## Searching crystals that contain aluminium for a wanted band gap

Among 11 crystals that contain aluminium, which one reaches a band gap of 4.8 eV, within 0.2 eV? We calculate the band gap with rSCAN in VASP, candidate by candidate.

For each candidate, earlier calculations provide the mean nearest-neighbour distance. These values are collected below.

```
candidate    structure  mean nearest-neighbour distance (Å)
AlBN2             P3m1                               1.6386
AlGa2As3          Imm2                               2.4542
La5AlO9           P3m1                               2.3048
AlGaPN            Pmm2                               2.0643
Al3GaP4          P-43m                               2.3650
ZnAl2O4         spinel                               1.9140
LaAl2      cubic Laves                               3.0387
AlGaIn2N4           Pm                               1.9624
InAlSb2           P3m1                               2.7194
Al4AsP3          Pm-3m                               2.5454
AlInSbN            R3m                               2.1554
```

We know something from earlier results. In crystals that contain aluminium, the band gap is mostly smaller when the mean nearest-neighbour distance is larger. The search uses this.

1. We calculate AlInSbN first. Its band gap is 0.0 eV.
2. The result is too low. AlBN2 has a smaller mean nearest-neighbour distance, namely 1.6386 Å. It comes out at 4.9 eV.

This crystal is the one sought. The search took two runs.